In this protocol the pressure is varied until the lattice parameter c of GeSnS2O2 (Cmmm), calculated with MACE-MPA-0 in MACE, matches 3.3103 Å within 0.0020 Å. Within the present set of calculations, the setting can take only the values 0, 4, 8, 12 and 16 GPa, and values in between are not accessible.

We begin at 0 GPa, where the calculation yields 3.3452 Å.

As the current result is too high and pressure usually shortens the lattice parameters, the search continues on the side this indicates, with 8 GPa. That run gives 3.3240 Å.

A straight line through the last two runs reaches the target at about 13.2 GPa. The nearest available setting is 12 GPa, and there the calculation gives 3.3116 Å.

That is close enough to the target, so the search stops at this point, having taken three runs.